## Finding the biaxial strain in its plane that sets the mean nearest-neighbour distance of NbSeS (single layer)

The question is at which biaxial strain in its plane the mean nearest-neighbour distance of NbSeS (single layer) reaches 2.525 Å, within 0.001 Å. Calculations with r2SCAN in GPAW answer it. Runs are available only at -0.75, 0, +0.75 and +1.5 %.

Starting at 0 %, the calculation gives 2.518 Å.

The last result was too low. The next setting was chosen on the side indicated by a known effect. That effect is that stretching a crystal usually moves its atoms apart. With +0.75 %, the value is 2.525 Å. No further runs are needed. The tolerance is met.